This section finds the biaxial strain in the (001) plane giving Mg6ZnSnSe8 (C2/m) a volume per atom of 21.6 Å³, within 0.1 Å³, using MACE-MPA-0 calculations in MACE. The data set contains runs at -3, -2, -1 and 0 % and at no other settings.

A first calculation at -1 % gives 21.4 Å³. 0 % is chosen next. The value so far is too low, and stretching a crystal usually gives it more volume. The run with 0 % gives 21.6 Å³. This is within the tolerance, and the search ends.